### Dependence of the density of V2W3C2N3 (Pm) on biaxial strain in the (001) plane

For V2W3C2N3 (Pm), the biaxial strain in the (001) plane was sought at which the density equalled 12.19 g/cm³ to within 0.02 g/cm³. The density was calculated with CHGNet 0.3.0 using the chgnet package. No settings other than -1.5, 0, +1.5 and +3 % could be used for the runs.

The initial setting was +1.5 %, for which 12.02 g/cm³ was obtained. The current value was too low, and because stretching a crystal usually lowers its density, the search turned to the side this implied. At -1.5 % the result was 12.31 g/cm³.

From a linear estimate based on the last two runs, the target was expected at about -0.3 %. The next run, at 0 %, gave 12.19 g/cm³. As this was within the tolerance, the search stopped at that point.